### Locating the share of N replaced by P at which BN (wurtzite) reaches a target lattice parameter c

We want to find the share of N replaced by P at which BN (wurtzite) has a lattice parameter c of 5.2218 Å, give or take 0.0400 Å. The runs use SevenNet-l3i5 in SevenNet 0.13.0. Only the settings 0, 50, 75 and 100 % can be computed, and the search is restricted to these values.

A first run at 75 % yields 5.1102 Å.

This is too low, and one run does not tell us which way to go, so a second run is made at 0 %. It gives 4.2223 Å.

We reverse direction and run at 100 %, which gives 5.3092 Å.

No setting reaches the target of 5.2218 Å within the tolerance. The neighbouring settings 75 % and 100 % give results on either side of it, but neither is close enough. The closest is 100 %, with 5.3092 Å. A straight line between the two results reaches the target at about 89 %.